Among 10 crystals of space group P-1, we search for one with a volume per atom of 22.272 Å³ within 0.600 Å³, calculating each candidate separately with PET-MAD-S 1.6+D3(BJ) in UPET. For every candidate, the mean atomic mass is known in advance:

| candidate | mean atomic mass (u) |
|---|---|
| Re3Se4Cl | 113.75 |
| HgH4C3NF2 | 26.61 |
| Al2SiO5 | 20.26 |
| RuP3 | 48.50 |
| As2S3 | 49.20 |
| H5C4SNO4 | 10.88 |
| SnAs2H22C16Br6F2 | 20.41 |
| Zr3Se2S4 | 62.21 |
| H6C14SN2OF2 | 11.09 |
| H2C6S2I2O | 31.38 |

For crystals of space group P-1, a higher mean atomic mass mostly goes with a larger volume per atom, as earlier results show. We use this to choose.

To start, we take HgH4C3NF2, which gives 9.904 Å³. As the value falls short of the target, the next candidate should have a higher mean atomic mass. This is Re3Se4Cl, at 113.75 u, which gives 22.138 Å³. With this crystal the search ends after two runs.